The goal is a volume per atom of 14.080 Å³, within 0.005 Å³, for TiVZn6 (P4/mmm). The setting to adjust is the strain along [110] under uniaxial stress, and each run uses PET-MAD-S 1.6 in UPET 0.3.1. For this exercise, the available settings are limited to 0, +0.5, +1 and +1.5 %.

The first run, at 0 %, gives 13.983 Å³. So far the result is too low, and it is known that stretching a crystal usually gives it more volume. The search therefore continues with +1 % and obtains 14.047 Å³. Next, a linear estimate from the last two runs gives about +1.52 %, so the run is made at +1.5 %. It gives 14.077 Å³. With 14.077 Å³ at +1.5 %, the search is finished after three runs.